## How the pressure changes the density of states near the Fermi level of WMoP2I2 (P-6m2)

Our task concerns WMoP2I2 (P-6m2). We look for the pressure at which its density of states near the Fermi level is 0.514 states/eV per atom, within 0.005 states/eV per atom. The calculations use PBE+D3(BJ) and run in VASP. Keep in mind that only a few settings are available. They are 0, 2, 4, 6 and 8 GPa.

We begin at 4 GPa. The first run gives 0.504 states/eV per atom.

The result is below the target. We do not yet know the direction to move. We try 8 GPa and get 0.470 states/eV per atom.

Draw a straight line through the last two runs. It reaches the target at about 2.8 GPa. The nearest available setting is 2 GPa, which gives 0.529 states/eV per atom.

Look at 2 GPa and 4 GPa. No other setting lies between them. The target of 0.514 states/eV per atom falls between their results. But both results miss the tolerance. So the search ends with 4 GPa as the closest, at 0.504 states/eV per atom. Drawing a straight line between the two results gives about 3.2 GPa.